I searched for the strain along [001] under uniaxial stress at which the volume per atom of YSc6AlN8 (C2/m) is 11.194 Å³, give or take 0.007 Å³, using PET-OMAD-S in UPET. Only -0.8, 0, +0.8 and +1.6 % are available as settings for these runs.

At 0 %, the first result was 11.241 Å³. With the current value too high, and given that stretching a crystal usually gives it more volume, the sensible next step was -0.8 %. It produced 11.193 Å³. Since that falls inside the tolerance, no further runs were needed. In total it took two runs.